The biaxial strain in the (001) plane at which the mean nearest-neighbour distance of Cu2ZnSnSe4 (I-4) reaches 2.438 Å, within 0.001 Å, is determined from calculations with PBEsol in GPAW 26.7.0. The settings accessible to the calculations are restricted to -1.2, 0, +1.2 and +2.4 %.

The first calculation, at 0 %, gives 2.423 Å. It is known that stretching a crystal usually moves its atoms apart. With the value so far too low, +2.4 % was therefore calculated next, giving 2.438 Å. The result therefore agrees with the target of 2.438 Å within the tolerance, so no further runs were made. In total, two runs were required.